Which biaxial strain in the (0001) plane puts the strain normal to the plane of Au3Pt2 (R-3m) at -2.5 %, allowing 0.2 % either way? Runs with OFR2 in VASP provide the answer. The calculations could be run only at -2, -1, +1 and +2 %.

A first run at -2 % returns 2.4 %. So far the value is too high. Physics tells us that a crystal that is stretched in a plane usually gets thinner across it. That points the search toward -1 %. The run there gives 1.2 %. By a linear estimate, the target lies near +2.1 %. The next run uses the closest setting, +2 %. It returns -2.4 %. That counts as a match for -2.5 %. The search stops after three runs.

The table below lists every run described above, in the order in which it was made.

| strain (%) | normal strain (%) |
|---|---|
| -2 | 2.4 |
| -1 | 1.2 |
| 2 | -2.4 |